This section determines the share of Cd replaced by Zn that brings the Poisson's ratio of LiCdAs (half-Heusler) to 0.2111 within 0.0020. The calculations use PBE in GPAW 26.7.0. We can run the calculation only at 25, 50, 75 and 100 %.

A first calculation at 75 % returns 0.2169. Too high a value and only one run leave the direction open. A second calculation at 100 % returns 0.2058. Between the neighbouring settings 75 % and 100 % the result passes the target of 0.2111, but neither of them lands within the tolerance. The nearest result belongs to 100 % and equals 0.2058. A straight line through both results meets the target at roughly 88 %.